One candidate at a time, the band gap of 10 crystals that contain zinc is calculated with PBEsol in VASP until one comes to 0.62 eV, within 0.10 eV.

For all candidates, the mean atomic mass is known beforehand:

\begin{tabular}{lr}
\hline
candidate & mean atomic mass (u) \\
\hline
ZnO (P4\_2/mnm) & 40.7 \\
Zn7CdTe8 (F-43m) & 99.4 \\
Zn2AsP3 (P-3m1) & 49.8 \\
MgZn3O4 (Cm) & 35.6 \\
Mg3Zn5O8 (Cm) & 33.0 \\
K8MgZn7F24 (P1) & 31.3 \\
ZnSe2 (Pbca) & 74.4 \\
MgZn3O4 (Cmc2\_1) & 35.6 \\
ZnSe (I-4m2) & 72.2 \\
ZnCd2Te3 (Cmmm) & 112.2 \\
\hline
\end{tabular}

For crystals that contain zinc, previous results link a higher mean atomic mass to a smaller band gap in most cases, which informs the next choice. The search starts with ZnSe, which gives 1.19 eV. Since the value is above the target, a candidate with a higher mean atomic mass follows: ZnSe2, at 74.4 u. Result: 0.57 eV. ZnSe2 gives 0.57 eV, which meets the target of 0.62 eV. The search took two runs.